Selecting among crystals of four elements by band gap

Calculations with GPAW 26.7.0 at the PBE level are applied to 10 crystals of four elements, one at a time, to find a crystal whose band gap is 0.59 eV within 0.05 eV. As a starting point, the formation energy of every candidate is available from earlier calculations, and these values are given in the following table.

```
candidate	structure	formation energy (eV/atom)
Cd4Hg2Se5S	P3m1	-0.4944
Na2GeSnO4	P-6m2	-1.2611
Cs2InAgBr6	Fm-3m	-1.2547
Na3Bi2PS6	P-3m1	-0.6009
Al2In4P3N3	Cm	-0.1616
K2Au2I3Br3	Fmm2	-0.8373
KNa2SbCl6	P4/m	-1.3674
ZnSnAsP	R3m	-0.1369
Cs4NbInBr12	R-3m	-1.4419
CsYCdTe3	Cmcm	-1.1111
```

Among crystals of four elements, earlier results indicate that a higher formation energy mostly goes together with a smaller band gap, which served as a guide in selecting the next candidate.

Calculated first, Al2In4P3N3 has a band gap of 0.00 eV.

Because the last value is too low, Na3Bi2PS6 is chosen next for its lower formation energy of −0.6009 eV/atom, yielding 0.18 eV.

As the result falls short of the target, the search turns to a crystal with a lower formation energy, namely CsYCdTe3 (−1.1111 eV/atom), and obtains 1.57 eV.

A straight line through the last two results puts the target at a formation energy of about −0.7514 eV/atom. Of the remaining candidates, K2Au2I3Br3 comes nearest with −0.8373 eV/atom, and it gives 0.55 eV.

This crystal is therefore the one that was sought, and the search ended there.